## Search for a target band gap among crystals of three elements

The question considered is which of 13 crystals of three elements reaches a band gap of 5.06 eV, with a tolerance of 0.20 eV. The band gap is computed candidate by candidate, with HSE06@PBE in GPAW 26.7.0. The crystal structures were relaxed beforehand with PBEsol. For every candidate, the mean atomic mass is available in advance, as shown here.

| candidate | mean atomic mass (u) |
|---|---|
| Ta3NbO10 (Amm2) | 57 |
| BaPbS2 (R-3m) | 102 |
| MgZn2O3 (R3) | 34 |
| MgWO4 (P2/c) | 45 |
| Ge2TeSe (R-3m) | 88 |
| In2BN3 (P3m1) | 47 |
| Li8SeO3 (Pm-3m) | 15 |
| GaIn3P4 (Amm2) | 67 |
| Nb2Pd3Se8 (Pbam) | 87 |
| In2CdSe4 (I-42m) | 94 |
| LiGaO2 (Pna2_1) | 27 |
| Si8GeSn (P1) | 42 |
| Ca2ClF3 (R3m) | 29 |

Earlier results for crystals of three elements show that those with a higher mean atomic mass mostly have a smaller band gap. This guides the choice of the next candidate.

Ge2TeSe is taken first. Its band gap comes out as 0.45 eV. This result is too low. A crystal with a lower mean atomic mass is therefore next. This is LiGaO2, with a mean atomic mass of 27 u. It gives 5.02 eV. The result is close enough to 5.06 eV, so this is the crystal that was looked for. The search took two runs.